### Solution: a crystal among crystals of three elements with a set Debye temperature

Problem: find a crystal among 15 crystals of three elements with a Debye temperature of 624.89 K, within 20.00 K. Method: calculate the Debye temperature with PET-MAD-S 1.6+D3(BJ) in UPET 0.3.1, candidate by candidate.

For all candidates, the mean atomic mass is known in advance:

```
candidate,mean atomic mass (u)
Ca4CI4 (I4/mmm),75.5
AgPO3 (Fd-3m),37.4
GaInAs2 (R3m),83.6
Cd2SeS (P-4m2),84.0
Al2PN (P3m1),24.7
Ca4Se3S (Pm-3m),53.7
Cd2TeS (P3m1),96.1
Rb2KF3 (C2/c),44.5
ScNbF8 (Amm2),29.0
Ga5Sb2P3 (R3m),68.5
Cs2SnF6 (Fm-3m),55.4
PdPtTe4 (P2_1/c),135.3
Nb4As3P (C2),78.4
Rb8SeS3 (Pm-3m),71.6
CaNb2O6 (C2/m),35.8
```

For crystals of three elements, earlier results show that mean atomic mass and Debye temperature mostly move in opposite directions: a higher mean atomic mass usually means a lower Debye temperature. The choice follows from this.

1. For the first candidate, Cd2TeS, the calculation gives 176.92 K.
2. This is too low, so the next candidate should have a lower mean atomic mass: Al2PN, with 24.7 u. It gives 644.71 K.

This is the crystal we were looking for, so the search ends here.